## A wanted volume per atom among crystals of space group Immm

Which of 13 crystals of space group Immm has a volume per atom of 12.110 Å³, within 0.070 Å³? We calculate the volume per atom with SevenNet-0 in SevenNet, one candidate at a time. The mean atomic mass of every candidate is already known:

| candidate | mean atomic mass (u) |
|---|---|
| Hf3PbO8 | 72.56 |
| Fe2NiCu2 | 59.50 |
| Zr2HfN3 | 67.16 |
| Sc3NiC4 | 30.20 |
| Sc3IrC4 | 46.89 |
| Zr2VN3 | 45.90 |
| Hf2GeSnO8 | 56.36 |
| Ti2Nb3CN4 | 44.25 |
| Sc2AlN3 | 26.49 |
| HfTiSi2O8 | 34.21 |
| HfSi2SnO8 | 40.11 |
| TiTa2C3 | 74.30 |
| VSn3O8 | 44.59 |

In crystals of space group Immm, a higher mean atomic mass usually comes with a larger volume per atom, according to earlier results. The search relies on this.

1. The candidate Hf3PbO8 goes first and gives 13.113 Å³.
2. That is too high, so the next candidate has a lower mean atomic mass: Hf2GeSnO8, at 56.36 u. It gives 11.922 Å³.
3. By a straight line through the last two results, the target lies near a mean atomic mass of 58.92 u. Closest among those left is Fe2NiCu2 with 59.50 u, and it gives 11.446 Å³.
4. Contrary to the guide, the result for Fe2NiCu2 drifts from the target. The mean atomic mass is only part of the picture. Since the value is too low, we choose Zr2HfN3, whose mean atomic mass is higher at 67.16 u. Its result is 12.102 Å³.

This crystal is the one the search looks for, and the search ends after four runs.